For SrPbCl4 (R-3m), we look for the strain along [11-20] under uniaxial stress at which the mean nearest-neighbour distance comes to 2.994 Å, allowing a deviation of 0.002 Å. Each run uses PET-MAD-S 1.6 in UPET 0.3.1. Calculations are available only at the following settings: 0, +1.5, +3 and +4.5 %.

To start, we try 0 %, which gives 3.029 Å. Here the first result is too high, and it came from an extreme setting. That leaves settings on one side only. Taking +3 % next, we obtain 3.005 Å.

Drawing a straight line through the last two points gives an estimate of about +4.4 %. We run the nearest setting, +4.5 %, and get 2.994 Å. We have reached the target of 2.994 Å within the tolerance, so we stop.